Solution: choosing the strain along [001] under uniaxial stress that gives SiGe2Sn (P-4m2) its wanted band gap

For SiGe2Sn (P-4m2), find the strain along [001] under uniaxial stress at which the band gap comes to 0.463 eV within 0.010 eV. Each run is a calculation with HSE06 in VASP. All structures come from an earlier relaxation with PBE, a different method. Only the following settings are available: 0, +1.2, +2.4 and +3.6 %.

At +2.4 %, the first run gives 0.356 eV.

One run cannot tell which way raises the value, so the next is at +3.6 %. It gives 0.255 eV.

By a linear estimate from the last two runs, the target lies near +1.1 %. The closest setting available, +1.2 %, gives 0.439 eV.

Further in the same direction, at 0 %, the result is 0.498 eV.

As the target of 0.463 eV sits between the results of the neighbouring settings 0 % and +1.2 % and neither is within the tolerance, no setting fits. +1.2 % is the closer of the two, at 0.439 eV. Drawing a straight line between the two results, the target would be met at about +0.7 %.

All runs described above are listed below in the order in which they were made.

```
strain (%)  band gap (eV)
2.4                 0.356
3.6                 0.255
1.2                 0.439
0                   0.498
```